## Tuning the mean nearest-neighbour distance of Ti2AlC (P6_3/mmc) by biaxial strain in the (10-10) plane

The aim was to find the biaxial strain in the (10-10) plane at which the mean nearest-neighbour distance of Ti2AlC (P6_3/mmc) came to 2.3051 Å, within 0.0010 Å. The runs used PBEsol in the unnamed plane-wave code. Only a fixed set of settings was available for the simulations: 0, +1.5, +3 and +4.5 %.

At 0 %, the starting point, the result was 2.2849 Å.

The value so far was too low. Since stretching a crystal usually moves its atoms apart, the next run used +3 %, which gave 2.3003 Å.

The last two runs, joined by a straight line, pointed to roughly +3.9 %. At +4.5 %, the closest setting on offer, the result was 2.3077 Å.

The target of 2.3051 Å lay between the results for +3 % and +4.5 %, two neighbouring settings, but neither came within the tolerance. The closer of the two was +4.5 %, at 2.3077 Å. A straight line between the two results reached the target at about +4.0 %.